Locating a prescribed maximum atomic spin moment within crystals that contain magnesium

Among 8 crystals that contain magnesium, the search looks for a maximum atomic spin moment of 2.64 μB, allowing 0.10 μB. Each candidate is calculated separately with PBEsol in FLEUR. The crystal structures were relaxed beforehand with PBE. The table lists the density of states near the Fermi level of every candidate, taken from earlier calculations.

\begin{tabular}{lrr}
\hline
candidate & structure & DOS within 0.2 eV of the Fermi level (states/eV per atom) \\
\hline
MgCuO2 & R-3m & 1.39 \\
MgMn2Al4Ni & Pmmm & 0.49 \\
Mg2Co & CdI2 type & 0.81 \\
GdMgHgPt & F-43m & 0.62 \\
MgCu3O4 & P-43m & 1.13 \\
MgFeCo2 & P4/mmm & 0.87 \\
Y4MgScFe2 & R-3m & 1.71 \\
MgCoO2 & R-3m & 0.69 \\
\hline
\end{tabular}

For crystals that contain magnesium, earlier results link a higher density of states near the Fermi level to a smaller maximum atomic spin moment in most cases. Candidates are chosen with this in mind. For Mg2Co, the first candidate, the maximum atomic spin moment is 1.34 μB. The result falls short of the target. Next comes GdMgHgPt, whose density of states near the Fermi level is lower at 0.62 states/eV per atom. Result: 6.98 μB. Linear estimate from the last two results: a density of states near the Fermi level of about 0.77 states/eV per atom. The closest remaining candidate is MgCoO2, at 0.69 states/eV per atom. Result: 2.59 μB. With this result inside the tolerance, the crystal is identified and the search is complete after three runs.